Target: a formation energy of 0.37 eV/atom ± 0.06 eV/atom, sought among 11 crystals of space group Immm. Each candidate is a separate PBE calculation in VASP 6.6.1.

The mean atomic mass of each candidate is already known and is listed below.

| candidate | mean atomic mass (u) |
|---|---|
| HfTi2CN2 | 52 |
| TmGa6Fe6 | 71 |
| Dy3Mn2Sn9 | 119 |
| Co2NiSi6 | 38 |
| ZrTl6Co6 | 129 |
| HoV2Fe10 | 63 |
| ZrFeGe2 | 73 |
| Sc6GaN7 | 31 |
| Ho3Al9Ni2 | 61 |
| Fe2Ni3 | 58 |
| Y3Ni4Si4 | 56 |

Earlier work on crystals of space group Immm suggests that their mean atomic masses and formation energies mostly rise together, a higher mean atomic mass going with a higher formation energy. That guided the selection here.

The first candidate is TmGa6Fe6, with a formation energy of −0.32 eV/atom.

As the result falls short of the target, the next candidate has a higher mean atomic mass. Dy3Mn2Sn9 (119 u) yields −0.18 eV/atom.

Too low. Moving to a higher mean atomic mass, the search takes ZrTl6Co6, at 129 u, which returns 0.39 eV/atom.

That matches 0.37 eV/atom closely enough, so the search stops after three runs.